Among 13 crystals that contain gallium, one with an estimated Vickers hardness of 14.3 GPa, within 0.4 GPa, was sought by calculating candidates in sequence with UPET and PET-OMAD-S+D3(BJ).

For each candidate, the mean nearest-neighbour distance was already available from earlier calculations. These values are as follows.

| candidate | structure | mean nearest-neighbour distance (Å) |
|---|---|---|
| AlGa3SbAs3 | Amm2 | 2.4497 |
| Al5GaAs2P4 | Cm | 2.3593 |
| AlGa5N6 | Cm | 1.9171 |
| GaInAs2 | Pmm2 | 2.4832 |
| Ga4InSb3As2 | I-4m2 | 2.5412 |
| AlGaInN3 | Cm | 1.9325 |
| Al3GaIn2As3P3 | Cm | 2.3921 |
| Al5GaSb2P4 | Cm | 2.3918 |
| AlGaInSb3 | Cm | 2.6468 |
| AlGaInAs3 | Cm | 2.4558 |
| Al4GaInN6 | Cm | 1.9044 |
| AlGaInP3 | Cm | 2.3658 |
| Ga6As5P | P3m1 | 2.3992 |

For crystals that contain gallium, earlier results indicate that the estimated Vickers hardness is mostly lower where the mean nearest-neighbour distance is larger. I chose the candidates accordingly. A first calculation for AlGaInSb3 gave 3.6 GPa. The value was too low. AlGaInN3 has a smaller mean nearest-neighbour distance (1.9325 Å) and gave 12.2 GPa. With the result too low, a smaller mean nearest-neighbour distance was called for, and Al4GaInN6 (1.9044 Å) came next, giving 14.2 GPa. Its value matches the target of 14.3 GPa within the tolerance, so this is the crystal I was looking for.